## Screening crystals of space group Cm that contain oxygen by Young's modulus

We look among 12 crystals of space group Cm that contain oxygen for one whose Young's modulus is 65.0 GPa, to within 2.0 GPa. Each candidate is calculated separately with SevenNet-0 in SevenNet. Here is the formation energy of each candidate, known from earlier calculations:

```
candidate   formation energy (eV/atom)
MgZn6CdO8                       -1.554
Y2SiGeO7                        -2.947
Mg3In2SiO8                      -2.300
MgZn3Cd2O6                      -1.513
ZrSiN2O                         -1.718
Mg2Zn2CdO5                      -1.843
MgZn2Cd2O5                      -1.515
Sc2SiGeO7                       -2.892
MgCd4O5                         -1.346
La2SiGeO7                       -2.924
ZnAl4CdO8                       -2.400
ScGa2InO6                       -2.250
```

The choice is guided by earlier results for crystals of space group Cm that contain oxygen, in which a higher formation energy mostly meant a lower Young's modulus. We start with MgZn2Cd2O5, which gives 84.0 GPa. Above target. Next is MgCd4O5, with a higher formation energy of -1.346 eV/atom. Result: 63.7 GPa. So this is the crystal we were looking for.